In this exercise, we search 11 films that contain arsenic for one with an electron affinity of 2.69 eV, to within 0.03 eV. Each candidate is calculated separately with r2SCAN in the unnamed code.

From earlier calculations we already know the mean nearest-neighbour distance of every candidate. Here they are:

| candidate | crystal structure | film | mean nearest-neighbour distance (Å) |
|---|---|---|---|
| GaInBiAs(11-20) | R3m | 11.0 Å | 2.5647 |
| AlGa2As3(100) | Imm2 | 10.0 Å | 2.4364 |
| BaHfAs2(11-20) | R-3m | 4.0 Å | 2.7610 |
| GaIn2As3(11-20) | P3m1 | 8.5 Å | 2.5304 |
| Ag3AsS4(100) | Pmn2_1 | 15.5 Å | 2.3060 |
| LiCu4As3S4(001) | – | 11 Å, Li at the surface | 2.2298 |
| InAs(10-10) | wurtzite | 11.2 Å | 2.6095 |
| Al3InBAs5(11-20) | R3m | 3.9 Å | 2.2941 |
| In3AsP2(11-20) | P3m1 | 10.5 Å | 2.5530 |
| BaCd2As2(10-11) | P-3m1 | 6.9 Å | 2.7436 |
| In2AsP(110) | I-42d | 4.3 Å | 2.5220 |

Among films that contain arsenic, earlier results show the electron affinity mostly falling as the mean nearest-neighbour distance rises: a larger mean nearest-neighbour distance usually means a smaller electron affinity. This guides the search.

We start with LiCu4As3S4(001). Its electron affinity is 4.25 eV. The result is above the target. We therefore pick a crystal with a larger mean nearest-neighbour distance, BaHfAs2(11-20) (2.7610 Å), and get 2.68 eV. This is within the tolerance, so this crystal is the one we were looking for.